Goal: find the strain along [0001] under uniaxial stress at which the minimum direct gap of Sc2AlGaO6 (P-6m2) reaches 3.402 eV, within 0.010 eV. Calculations with PBEsol in Quantum ESPRESSO answer this. Possible settings: -1.6, -0.8, 0, +0.8 and +1.6 % only.

A first calculation at +1.6 % yields 3.248 eV. The first run used an extreme setting and gave a value that is too low, so only settings on one side remain. Next is +0.8 %, which gives 3.312 eV. By a straight line through the last two points, the target lies at about -0.33 %. The run at 0 %, the closest setting available, gives 3.374 eV. Right direction, but too short a step. Going further, to -1.6 %, gives 3.494 eV. Target bracketed by -1.6 % and 0 %. Next run at -0.8 %, between them: 3.435 eV. No available setting gives 3.402 eV within the tolerance. Between the neighbours -0.8 % and 0 % it would be reached at about -0.37 %, judging by a straight line through their results. Closest run: 0 %, 3.374 eV.